At what biaxial strain in the (001) plane does the band gap of Sr3HfTiO7 (I4mm) come to 1.905 eV, within 0.010 eV? Calculations with PBEsol in VASP 6.6.1 answer this. The available settings are limited to -2.4, -1.2, 0, +1.2 and +2.4 %.

At 0 %, the first calculation yields 1.843 eV.

That is too low, and a single run doesn't tell us which way to go, so a second run is made at -2.4 %. It gives 1.987 eV.

From a straight line through the previous two runs, the estimate is about -1.0 %. The next run is at -1.2 %, as near to it as we can get, giving 1.908 eV.

The result is close enough to the target, so we are done after three runs.